Screening crystals of space group I-4m2 that contain selenium by mean nearest-neighbour distance

We looked for a crystal among 11 crystals of space group I-4m2 that contain selenium whose mean nearest-neighbour distance is 2.7464 Å, within 0.0090 Å, calculating one candidate at a time using PBEsol in VASP.

For each candidate the mean atomic mass is already known. It is listed here.

\begin{tabular}{lr}
\hline
candidate & mean atomic mass (u) \\
\hline
Hg5SeS4 & 121 \\
AgSbTeSe & 109 \\
Cd3Hg2Se5 & 113 \\
In2SnSe4 & 95 \\
Cd2PbSe3 & 111 \\
Hg3Te2Se & 156 \\
Zn5Te3Se2 & 87 \\
Hg5Te3Se2 & 154 \\
Mg5Se4S & 47 \\
MgCd2SeS2 & 65 \\
Cd5Te3Se2 & 110 \\
\hline
\end{tabular}

Among crystals of space group I-4m2 that contain selenium, a higher mean atomic mass has mostly gone with a larger mean nearest-neighbour distance in earlier results, and the search uses this.

Starting with Zn5Te3Se2, the calculated mean nearest-neighbour distance is 2.5316 Å.

The value falls short, which points to a crystal with a higher mean atomic mass. Next is Hg5Te3Se2 (154 u), giving 2.7381 Å.

The calculation for Hg5Te3Se2 gives 2.7381 Å, which meets the target of 2.7464 Å. In total the search used two runs.